## Search for the biaxial strain in the (0001) plane that sets the band gap of Be3CS (P3m1)

The aim is to find the biaxial strain in the (0001) plane at which Be3CS (P3m1) has a band gap of 2.121 eV, within 0.010 eV. The band gap is calculated with HSE06@PBE in GPAW 26.7.0. The crystal structures were relaxed beforehand with PBE+D3(BJ). The available settings are limited to -3.6, -2.4, -1.2 and 0 %.

At 0 %, the first run yields 2.252 eV.

The value from the first run, at the end of the range, is too high. The search therefore continues on the one remaining side with -2.4 %, which yields 2.127 eV. The result lies within the tolerance, so the search stops here.